For MoTeS (R3m), the biaxial strain in the (0001) plane is varied until the volume per atom equals 20.03 Å³ within 0.05 Å³. Each run is a PBE+D3(BJ) calculation in the unnamed plane-wave code. Only the settings -1.2, 0, +1.2 and +2.4 % can be run.

A first calculation at +1.2 % returns 20.72 Å³. Value so far: too high. Known behaviour: stretching a crystal usually gives it more volume. Next setting: 0 %, result 20.38 Å³. By a linear estimate, the target lies at about −1.2 %. Running at the nearest available setting, −1.2 %, gives 20.05 Å³. The target of 20.03 Å³ is met within tolerance, and the search stops here.